### Crystals that contain oxygen: selecting by shear modulus

Which of these 14 crystals that contain oxygen has a shear modulus of 93.92 GPa, within 3.00 GPa? Each candidate is calculated in turn, with MACE-MPA-0 in MACE. The table lists the formation energy of each candidate. The values come from earlier calculations.

| candidate | formation energy (eV/atom) |
|---|---|
| LuB3O6 (C2) | -2.93 |
| CdSnO3 (Pca2_1) | -1.49 |
| Cd4S3O (Pm-3m) | -0.54 |
| ErNbO2 (R-3m) | -2.32 |
| InSb2BrO4 (P4/mmm) | -1.48 |
| Lu3Y3Ta2O14 (C2) | -3.60 |
| BaRu2PbO6 (P4/mmm) | -1.46 |
| Ba3ZrHf2O9 (P4/mmm) | -3.48 |
| AlP3O9 (Cc) | -2.52 |
| ScInBi2O6 (R3) | -2.03 |
| LaNbSn2O6 (C2/m) | -2.34 |
| Ca2ZrTiO6 (P4/mmm) | -3.20 |
| ScPO4 (Cmmm) | -2.59 |
| CdAgAsO4 (Cmcm) | -1.14 |

The choice rests on earlier results for crystals that contain oxygen. In these, the shear modulus mostly falls as the formation energy rises.

Start with InSb2BrO4. Result: 34.89 GPa. Too low. Next comes a crystal with a lower formation energy, LuB3O6 (-2.93 eV/atom). Result: 23.60 GPa. For LuB3O6 the value went the wrong way. The rule of thumb failed here. The formation energy is not the only factor. The search continues. Since the result is too low, the next candidate has a lower formation energy. This is Ba3ZrHf2O9, with -3.48 eV/atom. Its result: 92.83 GPa. This crystal matches the target 93.92 GPa. The search stops after three runs.